### Which of the crystals that contain aluminium reaches the target formation energy

Using PBE in Quantum ESPRESSO, we calculate the formation energy of 9 crystals that contain aluminium one by one until one reaches -0.5201 eV/atom within 0.0500 eV/atom. The table below lists the volume per atom of every candidate from earlier calculations.

```
candidate	structure	volume per atom (Å³)
Ti2Al3	R-3m	17.0
YScAl2N4	Pmm2	10.9
YAlPd	P-62m	20.1
Al4PN3	P-43m	12.9
Al2InAs2P	Imm2	24.4
AlMo	R-3m	15.6
AlGa2In3Sb6	P31m	33.1
AlGaIn2O4	P312	12.7
Al2BiAs	P-4m2	28.0
```

The choice follows a trend in earlier results for crystals that contain aluminium: a larger volume per atom usually comes with a higher formation energy.

We begin with AlMo, which gives -0.0109 eV/atom.

Too high. The next candidate, AlGaIn2O4, has a smaller volume per atom (12.7 Å³) and yields -1.7518 eV/atom.

From a linear estimate, the target lies at a volume per atom of about 14.8 Å³. Among the candidates left, Al4PN3 is closest with 12.9 Å³, giving -0.9287 eV/atom.

The screening stops at this point. For the target of -0.5201 eV/atom, the results so far and the guiding rule call for a volume per atom between 12.9 Å³ and 15.6 Å³. None of the candidates still untried lies in that interval. Of the crystals computed, Al4PN3 comes closest, with -0.9287 eV/atom.